In this section I look among 10 crystals of space group I-4 that contain sulfur for one whose minimum optical phonon frequency is 71.49 cm⁻¹, to within 2.00 cm⁻¹. Each candidate was calculated in turn with PET-OMat-S, using UPET.

I begin with the mean nearest-neighbour distance of the candidates, known from earlier calculations and given in the table below.

```
candidate,mean nearest-neighbour distance (Å)
TiZnCu2S4,2.31
Cu2ZnSnS4,2.34
In2HgS4,2.52
In2CuAgS4,2.41
Na2BeSnS4,2.33
Li2BeSnS4,2.25
HfZnCu2S4,2.34
Na2AlGaS4,2.41
AlTlAg2S4,2.39
ScTlAg2S4,2.51
```

Among crystals of space group I-4 that contain sulfur, a larger mean nearest-neighbour distance has mostly gone together with a lower minimum optical phonon frequency in earlier results, and I let this guide my choice. I began with ScTlAg2S4, for which the minimum optical phonon frequency comes out as 26.97 cm⁻¹. Too low. The next choice is therefore AlTlAg2S4, with a smaller mean nearest-neighbour distance of 2.39 Å. Its result is 32.82 cm⁻¹. Since the value falls short of the target, the next candidate should have a smaller mean nearest-neighbour distance. I chose TiZnCu2S4 (2.31 Å) and obtained 72.72 cm⁻¹. This is the crystal I was looking for, so the search ends here, after three runs.